### Searching point defects in crystals that contain sulfur for a target change in volume per atom

We look for a crystal among 8 point defects in crystals that contain sulfur whose change in volume per atom is -0.5 %, to within 0.1 %. Candidates are calculated one by one with rev-vdW-DF2 in VASP. The table below lists the distance to the site's neighbours of each candidate, taken from earlier calculations.

```
candidate  crystal structure                                           defect  mean distance to neighbours (Å)
WMoSeS3                   Cm                       Fe-doped, cell of 24 atoms                             2.36
WMo2Se2S4               P3m1                       Br-doped, cell of 36 atoms                             2.63
TiWMoS6                 P3m1                                         16.7% As                             2.60
MoS2                P6_3/mmc                                         12.5% Sb                             2.54
WMoTe2S2                P3m1                        N-doped, cell of 24 atoms                             2.00
Sb2S3                   Pnma                       Bi-doped, cell of 40 atoms                             3.09
Ge2SeS                Pmn2_1  25% Br, +2.4% biaxial strain in the (010) plane                             2.94
TaTeS                  P-6m2                                           25% Nb                             2.80
```

For point defects in crystals that contain sulfur, earlier results suggest that a larger distance to the site's neighbours usually comes with a larger change in volume per atom, and the search follows this.

Starting with Bi-doped Sb2S3, we obtain 1.9 %. Since the result exceeds the target, the next choice is TiWMoS6 with 16.7% As, whose distance to the site's neighbours of 2.60 Å is smaller. It yields -0.6 %. This crystal is the one the search was for. It took two runs to find it.